Question: at which biaxial strain in the (0001) plane does NiMoP2 (P-3m1) reach a strain normal to the plane of 0.631 %, to within 0.100 %? The answer comes from PBEsol calculations run in VASP 6.6.1. We only have calculations at -1.6, -0.8, +0.8 and +1.6 %, so those are the settings to choose from.

We start at −1.6 %, which gives 1.409 %.

So far the result is too high. We know that a crystal that is stretched in a plane usually gets thinner across it, so the search moves to +0.8 %. That run gives −0.647 %.

A straight line through the last two runs reaches the target at about −0.69 %. The nearest available setting is −0.8 %, which gives 0.681 %.

That is within the tolerance, so the search stops here.